At which strain along [11-20] under uniaxial stress does the mean nearest-neighbour distance of SiC (R-3m) come to 1.7581 Å, within 0.0005 Å? This is determined from PBE calculations carried out in GPAW. The available runs are restricted to -1.6, -0.8, 0, +0.8 and +1.6 %, and no intermediate settings can be computed.

The first run, at 0 %, gives 1.7614 Å.

The current value is too high. It is known that stretching a crystal usually moves its atoms apart. The search therefore moves to -0.8 %, which yields 1.7580 Å.

With this result inside the tolerance, the search ends.